Control of the lattice parameter a of KLaTi2O6 (Amm2) through the pressure

At what pressure does the lattice parameter a of KLaTi2O6 (Amm2) come to 7.79 Å, within 0.01 Å? Calculations with PBE in Quantum ESPRESSO 7.5 provide the answer. I could run the calculations only at the following settings: 0, 2, 4 and 8 GPa.

The first run, at 0 GPa, gave 7.86 Å.

The last result was too high, and because pressure usually shortens the lattice parameters, the following run used 2 GPa. It returned 7.85 Å.

Since the value moved toward the target but fell short, I went further, to 4 GPa, and obtained 7.83 Å.

According to a linear estimate, the target lies at about 8.0 GPa. The run at 8 GPa, as close to this as the settings allow, gave 7.79 Å.

With this value inside the tolerance, I ended the search, having made four runs.

For reference, every run mentioned in this article appears in the table below, in the sequence in which it was made.

| pressure (GPa) | a (Å) |
|---|---|
| 0 | 7.86 |
| 2 | 7.85 |
| 4 | 7.83 |
| 8 | 7.79 |